The task is to find which of 12 crystals of space group P2/m has a longitudinal speed of sound of 7.1 km/s, to within 0.1 km/s. The longitudinal speed of sound is calculated for one candidate at a time with PET-MAD-S 1.6 in UPET.

Previous calculations provide the mean nearest-neighbour distance for each candidate, as follows.

```json
[
  {"candidate": "VW2MoSi8", "mean nearest-neighbour distance (Å)": 2.55},
  {"candidate": "W3Mo5", "mean nearest-neighbour distance (Å)": 2.74},
  {"candidate": "Al3SbAs2", "mean nearest-neighbour distance (Å)": 2.67},
  {"candidate": "LuScF6", "mean nearest-neighbour distance (Å)": 2.13},
  {"candidate": "HfNbMo2", "mean nearest-neighbour distance (Å)": 2.79},
  {"candidate": "BaSrSi4", "mean nearest-neighbour distance (Å)": 2.68},
  {"candidate": "NbW2MoSi8", "mean nearest-neighbour distance (Å)": 2.60},
  {"candidate": "TaVRe2", "mean nearest-neighbour distance (Å)": 2.65},
  {"candidate": "Nb3WO8", "mean nearest-neighbour distance (Å)": 2.00},
  {"candidate": "Mg3SbAs", "mean nearest-neighbour distance (Å)": 2.73},
  {"candidate": "Y4Sc3InN8", "mean nearest-neighbour distance (Å)": 2.32},
  {"candidate": "Y2ScAlN4", "mean nearest-neighbour distance (Å)": 2.26}
]
```

The selection draws on earlier results for crystals of space group P2/m, in which a larger mean nearest-neighbour distance has mostly been accompanied by a lower longitudinal speed of sound. Al3SbAs2 was calculated first and gives 5.2 km/s. Next comes Y4Sc3InN8, chosen for its smaller mean nearest-neighbour distance of 2.32 Å because the last result was too low, and it yields 7.6 km/s. Since the value is too high, the search moves to a larger mean nearest-neighbour distance and takes VW2MoSi8 (2.55 Å), which yields 7.3 km/s. Being too high, this points towards a larger mean nearest-neighbour distance. The candidate NbW2MoSi8, with a mean nearest-neighbour distance of 2.60 Å, gives 7.1 km/s. NbW2MoSi8 meets the target with 7.1 km/s, after four runs.